Calculations with PBEsol in Quantum ESPRESSO were used to find the strain along [0001] under uniaxial stress at which ZnS (wurtzite) has a Poisson's ratio of 0.3084, within 0.0004. Runs can only be carried out at the following settings: -1, -0.5, 0, +0.5 and +1 %.

The search was started at 0 %, where 0.3130 was obtained. Too high a value was obtained, and one run does not show which way to go. A second run at -0.5 % gave 0.3167. A straight line through the last two results gives about +0.62 % for the target. The nearest available setting is +0.5 %, which gave 0.3109. A linear estimate from the last two runs puts the target at about +0.93 %, so the nearest setting available, +1 %, was used next. It gave 0.3085. With this result the target of 0.3084 is reached within the tolerance, and the search was ended after four runs.